Calculations with PBE in VASP 6.6.1 are used, one candidate at a time, to find which of 15 films with (11-20) faces reaches an ionisation energy of 5.6 eV, allowing 0.1 eV.

For each candidate the band gap is already known from earlier calculations, and these values are collected in the following table.

| candidate | crystal structure | film | band gap (eV) |
|---|---|---|---|
| Mg2AsI(11-20) | R3m | 11.2 Å | 1.2 |
| ScAl2InN4(11-20) | R-3m | 6.2 Å | 0.2 |
| GeSn4C3(11-20) | R3m | 3.8 Å | 0.6 |
| AlIn4P5(11-20) | R3m | 6.2 Å | 0.8 |
| Al3SbAsP(11-20) | P3m1 | 4.1 Å | 1.9 |
| NaInF4(11-20) | R-3m | 7.8 Å | 4.1 |
| Al3Ga2As2P3(11-20) | R3m | 7.9 Å | 1.2 |
| Al2PN(11-20) | P3m1 | 10.5 Å | 1.0 |
| Ge2SnTe2Se(11-20) | P3m1 | 8.4 Å | 0.7 |
| InCuTe2(11-20) | P3m1 | 4.4 Å | 1.2 |
| RbScO2(11-20) | P6_3/mmc | 4.9 Å | 1.8 |
| Ga5BiSb4(11-20) | R3m | 8.9 Å | 0.4 |
| CaCdAsCl(11-20) | P-6m2 | 7.0 Å | 1.7 |
| MgZnSeS(11-20) | P3m1 | 6.0 Å | 2.7 |
| GaBPN(11-20) | R3m | 8.0 Å | 0.9 |

The choice is guided by earlier results for films with (11-20) faces, in which the band gap and the ionisation energy mostly rise together. Starting with Mg2AsI(11-20), the calculation gives 4.9 eV. Since the result lies below the target, the next candidate should have a larger band gap. The crystal RbScO2(11-20), with 1.8 eV, gives 3.0 eV. The result for RbScO2(11-20) moved away from the target, against the rule of thumb, so the band gap is clearly not all that counts. The search continues nonetheless. As the result is too low, the search moves to a larger band gap and takes NaInF4(11-20) (4.1 eV), which comes out at 8.1 eV. By a linear estimate from the last two results, the target corresponds to a band gap near 3.0 eV. The closest remaining candidate is MgZnSeS(11-20) (2.7 eV), which yields 6.1 eV. The value is too high, which points to a smaller band gap. The next choice, Al3SbAsP(11-20) at 1.9 eV, yields 5.6 eV. The result lies within the allowed deviation from the target, and this crystal ends the search.